**Screening crystals that contain lead for a target formation energy**

Search among 14 crystals that contain lead for a formation energy of −1.5887 eV/atom, tolerance 0.1000 eV/atom. Method: MACE-MPA-0 in MACE 0.3.16, one candidate per run.

The candidates and their volume per atom, as found in earlier calculations, are as follows.

```
candidate    structure  volume per atom (Å³)
HgPbTe2           R-3m                31.999
Si6Ge7Pb2C        P3m1                22.498
TiRuPb4O8         Cmmm                14.426
BaIrPbO4          I4mm                15.351
BaNaRePbO6       F-43m                14.505
Zn3PbTe2Se2         Pm                29.998
Li2SiPbO4       P3_121                12.145
BePbN2           I-42d                12.004
ZrHfNbPb3O9       P3m1                14.786
SnPb6Se7        I4/mmm                29.858
CaAl2PbO6       P4/mmm                11.044
SnPb4S5           R-3m                26.781
CdPb3Te4          C2/m                33.593
SrCu2Pb3O6          C2                15.439
```

The choice follows a trend seen in earlier results. For crystals that contain lead, those with a larger volume per atom mostly have a higher formation energy.

Run 1 is SrCu2Pb3O6. The formation energy comes out at −1.2682 eV/atom.

Too high. We choose Li2SiPbO4, with a smaller volume per atom of 12.145 Å³. It gives −2.2832 eV/atom.

By a straight line through the last two results, the target lies near 14.399 Å³ in volume per atom. TiRuPb4O8 is closest at 14.426 Å³. It gives −1.5857 eV/atom.

This is the crystal in question, and the search is done.